At what biaxial strain in the (0001) plane does the maximum zone-centre phonon frequency without LO shift of NbWS4 (P-6m2) equal 404.99 cm⁻¹ to within 0.70 cm⁻¹? This is determined by PBE+D3(BJ) calculations in the unnamed code. Runs can be performed at 0, +1.5, +3 and +4.5 %, and at no other setting.

The first run, at 0 %, gives 418.53 cm⁻¹. With +3 %, the next run gives 407.48 cm⁻¹. This setting was chosen because the first run, made at the outermost available setting, gave a value above the target, which leaves settings on one side only. The last step fell short of the target. A run further along, at +4.5 %, yields 405.08 cm⁻¹. The tolerance is met, and no further runs are needed. The search took three runs.